We want to know the pressure at which HfO2 (P4_2/nmc) has a density of 10.62 g/cm³, to within 0.02 g/cm³. The runs below were done with PBE in VASP 6.6.1. Results can be looked up for the settings 0, 2, 4 and 8 GPa, but not for any intermediate setting.

The first run, at 0 GPa, gives 10.38 g/cm³.

At this point the result is too low. It is known that pressure raises the density. The search therefore continues with 4 GPa, and the value becomes 10.61 g/cm³.

This meets the target within the tolerance. In total the search took two runs.